Problem: which of 10 crystals of space group I4/m has a formation energy of -2.623 eV/atom, within 0.080 eV/atom? I calculate the formation energy with PW91 in SIESTA, one candidate at a time.

Earlier calculations give the volume per atom of each candidate, as listed below.

```
candidate  volume per atom (Å³)
Sr2ScVO6                 12.471
Sr2HfTiO6                13.097
Sr2TiIrS6                21.033
Sr2ZrHfO6                14.112
Sr2HfNbO6                13.705
Sr2HfPbO6                14.741
Sr2TiOsS6                20.952
Sr2TiRuS6                20.693
Sr2HfSnO6                13.967
Sr2TiMoS6                21.450
```

Among crystals of space group I4/m, a larger volume per atom has mostly gone with a higher formation energy in earlier results, and this guides my choice.

First I calculate Sr2HfNbO6: -3.211 eV/atom.

The result is below the target. Next I try Sr2HfPbO6, whose volume per atom is larger (14.741 Å³), and obtain -2.605 eV/atom.

The result is within the tolerance, so this is the crystal I wanted.